Out of 9 crystals of space group Cm, we want one whose maximum zone-centre phonon frequency without LO shift comes to 491 cm⁻¹, with a tolerance of 20 cm⁻¹. The maximum zone-centre phonon frequency without LO shift is computed with MACE-MPA-0 in MACE 0.3.16, one candidate after another.

Here are the bulk moduli of the candidates, all from earlier calculations.

```
candidate    bulk modulus (GPa)
FePtB                     198.2
FeCoB                     233.8
Al5InAs3P3                 83.9
ZnCdHg2S4                  52.5
Si5SnPbC5                  83.1
Zn5CuO6                   126.8
Zn4Cd2Te3S3                45.1
CoNiSnS4                   65.2
Y2ZrSiO7                  101.3
```

For crystals of space group Cm, earlier results suggest that the bulk modulus and the maximum zone-centre phonon frequency without LO shift rise together: a higher bulk modulus mostly means a higher maximum zone-centre phonon frequency without LO shift. The choice of candidate follows this rule.

The search begins with FeCoB. Its maximum zone-centre phonon frequency without LO shift is 536 cm⁻¹. Too high. We pick FePtB, whose bulk modulus is lower at 198.2 GPa, and obtain 567 cm⁻¹. The result for FePtB breaks the rule of thumb, a reminder that the bulk modulus is not the only factor. The search continues. We are above the target. The next crystal, Zn5CuO6, has a lower bulk modulus (126.8 GPa) and gives 504 cm⁻¹. That matches the target within the tolerance, and the search ends with this crystal.